At what biaxial strain in the (001) plane does the minimum direct gap of GeSnO4 (Cmmm) come to 0.87 eV, within 0.01 eV? The runs below, done with PBEsol in GPAW 26.7.0, answer this. I should say that runs are possible at 0, +1, +2 and +3 % and at nothing in between.

Starting at +2 %, the result was 0.79 eV.
That is too low, and from one run alone it isn't clear which way to go, so the second run was at 0 %. It gave 0.97 eV.
The linear estimate from the two latest runs is about +1.1 %. At +1 %, the nearest setting available, the result was 0.87 eV.
With 0.87 eV at +1 %, the target is met. In all, this took three runs.